## Selecting among crystals that contain lanthanum by formation energy

This section searches 12 crystals that contain lanthanum for a formation energy of −2.0261 eV/atom, with a tolerance of 0.1000 eV/atom. The calculations use SevenNet-l3i5 in SevenNet and proceed candidate by candidate. The volume per atom of each candidate has been calculated before. The table that follows reports these results.

| candidate | structure | volume per atom (Å³) |
|---|---|---|
| LaGaO3 | I4/mcm | 12.093 |
| LaAlAu2O4 | C2/m | 15.245 |
| LaYNb2O8 | C2 | 13.576 |
| LaHfNO2 | Pmma | 14.316 |
| LiLaTa2O6 | P4/mmm | 13.145 |
| LaScTi2O6 | Cm | 12.519 |
| LaYScAlO6 | I-4 | 11.871 |
| LaZn | CsCl type | 26.582 |
| La2TiCoS6 | Fm-3m | 19.771 |
| LaTaS2O2 | R-3m | 17.895 |
| La6ZnSiC2 | P4/mmm | 27.640 |
| La9Pd5Pt | P1 | 28.334 |

Among crystals that contain lanthanum, a larger volume per atom has mostly gone with a higher formation energy in earlier results. The search uses this to choose among the candidates.

We begin with LaAlAu2O4, which gives −1.8776 eV/atom.

Too high a result points to a crystal with a smaller volume per atom. The choice is LaYNb2O8, with 13.576 Å³. It yields −3.0864 eV/atom.

A linear estimate gives a volume per atom of about 15.040 Å³ for the target. Of the candidates left, LaHfNO2 lies closest, at 14.316 Å³. It gives −2.7543 eV/atom.

The search ends without a match. On the results so far and the rule that guided the search, the wanted crystal should have a volume per atom between 14.316 Å³ and 15.245 Å³. None of the untried candidates lies in that range. The closest result was that of LaAlAu2O4, at −1.8776 eV/atom.